To find which of 13 crystals that contain magnesium reaches a formation energy of -1.5577 eV/atom (within 0.1000 eV/atom), candidates were run one by one with r2SCAN+rVV10 in the unnamed code.

The table below lists the volume per atom of each candidate, taken from earlier calculations.

```
candidate	structure	volume per atom (Å³)
Mg4ZnCd2O7	Cm	10.5
MgMn2O8	P-3m1	13.0
NaMgF3	Pnma	11.0
Mg3BeC8	Immm	11.8
MgNb2S4	Pnnm	17.9
MgTiO3	R-3	10.2
NaMgF3	cubic perovskite	11.6
Mg2CdHg2Te5	C222_1	34.1
MgSiAs2	I-42d	23.2
Ba4MgZr5O15	Cmmm	14.5
MgHfAl2O6	R32	9.3
La2MgMnO6	R-3	11.5
MgMnW2O8	P-1	11.1
```

As earlier results for crystals that contain magnesium show, a larger volume per atom usually means a higher formation energy. Candidates are chosen with this in mind.

Run 1: Ba4MgZr5O15, with -3.4855 eV/atom.

With the result too low, the search moves to MgSiAs2, whose volume per atom is 23.2 Å³, a larger value. It yields -0.4092 eV/atom.

Drawing a straight line through the last two points places the target near a volume per atom of 20.0 Å³. MgNb2S4 (17.9 Å³) is nearest among those left and gives -1.5335 eV/atom.

This is the crystal the search was looking for, so it ends here.